Task: find the biaxial strain in the (10-10) plane at which the volume per atom of SiO2 (P6_222) reaches 13.26 Å³, within 0.02 Å³. Calculations use non-SCC DFTB in DFTB+. Results can be obtained only for -1, 0, +1 and +2 %.

At 0 %, the first calculation gives 13.02 Å³.
The last result was too low. The next step follows because stretching a crystal usually gives it more volume. It is +1 %, which gives 13.13 Å³.
A straight line through the last two runs reaches the target at about +2.2 %. The nearest available setting is +2 %. It gives 13.25 Å³.
The target was 13.26 Å³. This result is within the tolerance, so the search stops.